Calculations with MACE-MPA-0 in MACE 0.3.16 are made for one candidate at a time, to find which of 10 crystals that contain lithium has a bulk modulus of 72.51 GPa within 5.00 GPa. Earlier calculations give the following values of the formation energy for the candidates.

```
candidate   structure  formation energy (eV/atom)
Li4MgPbO4        C2/m                      −1.792
LiYHf2O6       P4/mmm                      −3.262
LiMnS2           R-3m                      −0.868
Li5HfAs2N      P4/mmm                      −0.789
LiNiRhBi        F-43m                      −0.138
LiInS2           P3m1                      −0.864
SrLi4N2      I4_1/amd                      −0.474
CsLiNb2O6      P4/mmm                      −2.391
NaLiTa2O6        Pmm2                      −2.806
Li2CdSiSe4        I-4                      −0.837
```

Earlier results for crystals that contain lithium indicate that a higher formation energy mostly comes with a lower bulk modulus, and the candidates are chosen with this in mind.

For LiYHf2O6, taken first, the bulk modulus is found to be 167.45 GPa. Too high a value is obtained, so the search moves to a higher formation energy. For LiMnS2, with −0.868 eV/atom, the result is 39.73 GPa. A straight line through the last two results places the target at a formation energy of about −1.482 eV/atom. Of the remaining candidates, Li4MgPbO4 comes nearest (−1.792 eV/atom) and gives 72.01 GPa. The crystal sought is thus found after three runs.